Among 13 crystals that contain aluminium, one is sought whose density equals 2.4 g/cm³ to within 0.1 g/cm³. Candidates are calculated one by one with PBE+D3(BJ) in SIESTA.

The candidates and their known mean atomic masses are listed here.

\begin{tabular}{lrr}
\hline
candidate & structure & mean atomic mass (u) \\
\hline
AlInCu2O4 & P-3m1 & 41.6 \\
AlIn7As8 & P-42m & 89.4 \\
Al2Ga2SbAs3 & Cm & 67.5 \\
GaAlAs2 & R3m & 61.6 \\
LiAlF4 & R-3m & 18.3 \\
Al3InP4 & P-43m & 40.0 \\
AlB3N4 & Imm2 & 14.4 \\
AlGa3Sb4 & Cc & 90.4 \\
AlP & zinc blende & 29.0 \\
Al4Se3S & P3m1 & 47.1 \\
Al4BiSbP2 & Pmm2 & 62.6 \\
AlInSbAs & R3m & 84.6 \\
Al2CdTe4 & I-4 & 96.7 \\
\hline
\end{tabular}

Among crystals that contain aluminium, a higher mean atomic mass has mostly gone with a higher density in earlier results. The choice of candidates follows this.

The search starts with AlIn7As8, which gives 5.3 g/cm³. Since the value is too high, the search moves to a lower mean atomic mass. LiAlF4, with 18.3 u, gives 3.2 g/cm³. The value lies above the target. Next comes AlB3N4, which has a lower mean atomic mass, namely 14.4 u, and gives 2.4 g/cm³. The target was 2.4 g/cm³. This crystal meets it within the tolerance, so the search stops here.